Among 12 crystals of two elements, one with a density of states near the Fermi level of 0.587 states/eV per atom, within 0.060 states/eV per atom, is sought. Calculations with BLYP in SIESTA are run one candidate at a time. For each candidate, earlier calculations provide the volume per atom. These values are given in the table.

```
candidate           volume per atom (Å³)
AlNi (CsCl type)                    12.6
YMg (CsCl type)                     27.9
NiSi (P6_3/mmc)                     16.2
NbMo (Cmmm)                         17.5
Nb3Ga (Pm-3n)                       18.2
NiSi (P2_13)                        12.2
ZrB2 (P6/mmm)                       10.7
TaC (WC type)                       12.0
VO2 (P4_2/mnm)                      10.3
TaIr3 (Cu3Au type)                  15.7
Be5Au (F-43m)                        9.4
Ti3Au (Cu3Au type)                  17.5
```

Among crystals of two elements, a larger volume per atom mostly goes with a higher density of states near the Fermi level. This follows from earlier results and guides the search.

Be5Au is the first candidate. It gives 0.145 states/eV per atom. The value falls short of the target. AlNi, whose volume per atom is larger at 12.6 Å³, is calculated next. It gives 0.425 states/eV per atom. A straight line through the last two points suggests a volume per atom of about 14.5 Å³. The candidate left that comes nearest is TaIr3, with 15.7 Å³. It gives 0.406 states/eV per atom. For TaIr3, the value moved away from the target. The rule of thumb fails here, and the volume per atom alone does not decide the result. The search continues. Since the value is too low, we move to a larger volume per atom. The candidate is NbMo (17.5 Å³), which gives 0.670 states/eV per atom. Too high. A crystal with a smaller volume per atom is next. NiSi (P6_3/mmc) has 16.2 Å³ and gives 0.571 states/eV per atom. The result is close enough to the target of 0.587 states/eV per atom. This crystal is the answer, found after five runs.